The question here is at which biaxial strain in the (001) plane the volume per atom of GeC (rock salt) reaches 10.575 Å³, within 0.040 Å³. We answer it with r2SCAN calculations in VASP. The set of settings that can be run is fixed to -3, -1.5, 0, +1.5 and +3 %.

To begin, we calculate at −1.5 %. The result is 10.115 Å³. So far the value is too low, and stretching a crystal usually gives it more volume. That points to +1.5 % as the next setting, and it gives 10.450 Å³. Going by a straight line through the two latest results, the target should be at roughly +2.6 %. So we take +3 %, the nearest available, and obtain 10.644 Å³. No available setting meets the target. Neighbouring settings +1.5 % and +3 % bracket 10.575 Å³, yet both results fall outside the tolerance. Of the two, +3 % comes closest at 10.644 Å³, and linear interpolation puts the target near +2.5 %.

For reference, here are all of the runs from this section in the order they were made.

```
strain (%)	volume per atom (Å³)
-1.5	10.115
1.5	10.450
3	10.644
```